Among 12 crystals of space group R3m, one with a minimum optical phonon frequency of 36.47 cm⁻¹, within 3.00 cm⁻¹, is sought. Calculations use MACE-MPA-0 in MACE 0.3.16, for one candidate at a time. Earlier calculations give the bulk modulus of each candidate. The table lists these values.

<table>
<tr><th>candidate</th><th>bulk modulus (GPa)</th></tr>
<tr><td>Hg4Te2SeS</td><td>38</td></tr>
<tr><td>VCoNiSi3</td><td>157</td></tr>
<tr><td>MgHgTeSe</td><td>37</td></tr>
<tr><td>Al4NiCu2</td><td>106</td></tr>
<tr><td>VSi2B</td><td>147</td></tr>
<tr><td>Al4GaSb5</td><td>53</td></tr>
<tr><td>SnSb7</td><td>33</td></tr>
<tr><td>Ga2In5N7</td><td>120</td></tr>
<tr><td>Al5P3N2</td><td>105</td></tr>
<tr><td>Co3NiRu3</td><td>230</td></tr>
<tr><td>InTlP2</td><td>64</td></tr>
<tr><td>GeSnC3</td><td>159</td></tr>
</table>

Among crystals of space group R3m, earlier results link a higher bulk modulus to a higher minimum optical phonon frequency in most cases. This guides the search.

Hg4Te2SeS is calculated first. It gives 20.45 cm⁻¹. This lies below the target. We therefore try InTlP2, whose bulk modulus is higher, at 64 GPa. Its result is 45.74 cm⁻¹. The last two results suggest, on a straight line, a bulk modulus of about 54 GPa. So Al4GaSb5 comes next, with 53 GPa. It gives 35.53 cm⁻¹. This is the crystal that was looked for. The search took three runs.